## Screening of crystals with the half-Heusler structure for a target minimum optical phonon frequency

Target: a minimum optical phonon frequency of 109.5 cm⁻¹, within 3.0 cm⁻¹, among 11 crystals with the half-Heusler structure. Each candidate is calculated separately with r2SCAN in VASP 6.6.1. The candidates and their volume per atom, taken from earlier calculations:

<table>
<tr><th>candidate</th><th>volume per atom (Å³)</th></tr>
<tr><td>MnAgSi</td><td>18.04</td></tr>
<tr><td>LuNiBi</td><td>21.45</td></tr>
<tr><td>CePdSn</td><td>24.94</td></tr>
<tr><td>MnPtSb</td><td>19.96</td></tr>
<tr><td>ZrCoAs</td><td>16.29</td></tr>
<tr><td>MnNiSb</td><td>17.04</td></tr>
<tr><td>ScNiSb</td><td>18.77</td></tr>
<tr><td>MgAlAu</td><td>19.68</td></tr>
<tr><td>MnAuSi</td><td>17.89</td></tr>
<tr><td>NbRhGe</td><td>17.47</td></tr>
<tr><td>MnPdSb</td><td>19.95</td></tr>
</table>

Trend for crystals with the half-Heusler structure from earlier results: larger volume per atom, mostly lower minimum optical phonon frequency. The search follows this trend.

ScNiSb is taken first. Result: 199.2 cm⁻¹. The result is too high. CePdSn, with a larger volume per atom of 24.94 Å³, follows and gives 109.3 cm⁻¹. With a deviation from 109.5 cm⁻¹ inside the tolerance, this crystal is the one sought.